Using r2SCAN in GPAW 26.7.0, the ionisation energy of 11 films that contain gallium is calculated one at a time until one comes to 5.165 eV, within 0.040 eV. We already have the band gap of each candidate from earlier calculations. I have listed them here:

| candidate | crystal structure | film | band gap (eV) |
|---|---|---|---|
| GaIn2Sb3(010) | Imm2 | 20.3 Å | 0.5 |
| Ga2Te5(100) | I4/m | 11.8 Å | 1.2 |
| Al3Ga2Sb5(100) | Imm2 | 6.5 Å | 0.3 |
| GaAlAs2(010) | Cm | 6.0 Å | 1.3 |
| Ga3AlAs4(11-20) | P3m1 | 8.0 Å | 1.8 |
| Ga4Sb3As(010) | Cm | 10.6 Å | 0.8 |
| Ga2InSbAs2(11-20) | P3m1 | 4.3 Å | 1.7 |
| GaSb(10-10) | wurtzite | 3.8 Å | 1.5 |
| Al2GaSbAs2(100) | I-4m2 | 8.4 Å | 1.1 |
| GaTlTe2(100) | I4/mcm | 12.5 Å | 1.0 |
| SrAl2GaAs(11-20) | P3m1 | 8.5 Å | 0.3 |

Among films that contain gallium, a larger band gap has mostly gone with a higher ionisation energy in earlier results. That helped decide which candidate to try.

The first calculation, for SrAl2GaAs(11-20), gave 3.502 eV.

Too low, so the search moved to a larger band gap. The next candidate, Ga2InSbAs2(11-20) with 1.7 eV, gave 5.365 eV.

A straight line through the last two results puts the target at a band gap of about 1.5 eV. Of the candidates left, GaSb(10-10) comes nearest, at 1.5 eV, and it gave 5.182 eV.

With 5.182 eV, GaSb(10-10) meets the target of 5.165 eV. In all, this took three runs.